Using r2SCAN0+SOC in the unnamed plane-wave code, I searched for the strain along [110] under uniaxial stress at which CdSiP2 (I-42d) has a minimum direct gap of 2.80 eV, within 0.01 eV. The structures used here were relaxed beforehand with HSE06. Calculations are possible at -2.4, -1.6, -0.8 and 0 % only, and at no other setting.

At -0.8 %, the first run gives 2.84 eV.

The value is too high. With a single run the direction is not yet clear, so I tried -2.4 % next, which gives 2.89 eV.

A straight line through the two latest runs points to about +0.48 %. The nearest available setting is 0 %, where I obtained 2.80 eV.

This is within the tolerance, so I ended the search here.

All runs are collected in the following table in the order in which they were carried out.

<table>
<tr><th>strain (%)</th><th>minimum direct gap (eV)</th></tr>
<tr><td>-0.8</td><td>2.84</td></tr>
<tr><td>-2.4</td><td>2.89</td></tr>
<tr><td>0</td><td>2.80</td></tr>
</table>